We want to find the thickness of a film with (11-20) faces at which MgGeN2 (P3m1) has an ionisation energy of 4.76 eV, within 0.02 eV. The runs are done with PBE+D3(BJ), using SIESTA 5.4.2. For the structures themselves we relied on a previous relaxation with PBE. It is worth stating the constraint explicitly: the only settings available for runs are 4.9, 6.5, 8.1 and 9.7 Å.

At 6.5 Å, the starting point, the result is 4.91 eV. The value is above the target. With a single point the direction is not yet known, so a second run follows at 8.1 Å. It gives 4.75 eV. That lies within the tolerance of the target, so the search ends here.